The task is to find, among 10 crystals of space group P4mm, one with a bulk modulus within 7.0 GPa of 43.8 GPa. Each candidate requires a separate PET-MAD-S 1.6 calculation in UPET. The table lists the mean nearest-neighbour distance of each candidate as obtained in earlier calculations.

```
candidate,mean nearest-neighbour distance (Å)
ReMoO6,1.82
Cu2PtRh,2.56
Ba2VBiN4,2.21
Nb2Si2CN,2.03
TiTaGe2,2.61
NbCuPtRu,2.64
Nb2W2CN,2.15
CsTi2PC,2.41
Na2Ag2TeSe,2.91
Pb2BrClF2,2.74
```

Rule from earlier results, limited to crystals of space group P4mm: a larger mean nearest-neighbour distance mostly goes with a lower bulk modulus. This rule guides the choice. The first run, on Ba2VBiN4, yields 90.2 GPa. Too high. Next: CsTi2PC, with a larger mean nearest-neighbour distance (2.41 Å). Result: 45.0 GPa. This is the crystal sought. The search is complete after two runs.